**Search among crystals of space group Cm for a target minimum optical phonon frequency**

Using UPET and PET-MAD-S 1.6, the minimum optical phonon frequency is calculated for candidates from a set of 10 crystals of space group Cm, one at a time, until a value within 2.0 cm⁻¹ of 12.6 cm⁻¹ is found. Known values of mean atomic mass for all candidates:

| candidate | mean atomic mass (u) |
|---|---|
| In4Sb3P | 107 |
| ScGaIn4N6 | 55 |
| Cd5Pb3Te8 | 138 |
| Zn2Cd3TeSe4 | 91 |
| GaIn2Sb2P | 96 |
| Al5SbAs3P3 | 48 |
| YGa2N3 | 45 |
| GaIn5As3N3 | 76 |
| Al3GaIn2Sb6 | 93 |
| AlInBSb3 | 86 |

Among crystals of space group Cm, a higher mean atomic mass has mostly gone with a lower minimum optical phonon frequency in earlier results. The next candidate is chosen on this basis. Run 1, ScGaIn4N6: 99.4 cm⁻¹. The value is too high. Cd5Pb3Te8, with its higher mean atomic mass of 138 u, is calculated next and yields 13.9 cm⁻¹. The value lies within the tolerance around the target of 12.6 cm⁻¹, so this crystal is the one sought.